To determine at which strain along [001] under uniaxial stress the density of BaSrZr2O6 (P4/mmm) comes to 5.70 g/cm³ (within 0.01 g/cm³), we performed a series of rigid-ion Morse calculations with LAMMPS 22 Jul 2025. Runs can be carried out only at 0, +0.8, +1.6 and +2.4 %, with no intermediate settings.

A first calculation at 0 % gives a value of 5.73 g/cm³. With the current value too high, the choice of the next setting follows from the fact that stretching a crystal usually lowers its density. Accordingly, +1.6 % is calculated next and yields 5.67 g/cm³.

The linear estimate based on the last two runs is about +0.80 %, and the closest setting that can be used, +0.8 %, gives 5.70 g/cm³. This agrees with the target of 5.70 g/cm³ within the tolerance, and the search therefore ends here.